### Adjustment of biaxial strain in the (0001) plane to meet a volume per atom specification for La2Te2S (R-3m)

To find the biaxial strain in the (0001) plane that brings the volume per atom of La2Te2S (R-3m) to 34.0 Å³ (within 0.1 Å³), a series of MACE-MPA-0+D3(BJ) calculations was run in MACE. Only the following settings can be checked: -3, -1.5, 0, +1.5 and +3 %.

First, at -3 %: 33.5 Å³.

At this stage the value is too low. Given that stretching a crystal usually gives it more volume, 0 % is the setting to try. It returns 34.6 Å³.

On a linear estimate the target lies at about -1.6 %. Running at the nearest available setting, -1.5 %, yields 34.0 Å³.

This lies within tolerance of the target of 34.0 Å³, and the search ends after three runs.